So, for W3MoSi8 (P2/m): which biaxial strain in the (010) plane brings its density to 8.52 g/cm³, to within 0.05 g/cm³? We'll work it out with r2SCAN, using GPAW. We can only run it at -3, -1.5, 0, +1.5 and +3 %, so those are the settings to pick from.

At −1.5 %, the result is 9.19 g/cm³. The value so far is too high, and we know that stretching a crystal usually lowers its density. That points us to +1.5 %, which gives 8.74 g/cm³. A straight line through the last two runs hits the target at about +3.0 %. The nearest setting we can use is +3 %, which gives 8.53 g/cm³. So we're within the tolerance, and that ends the search.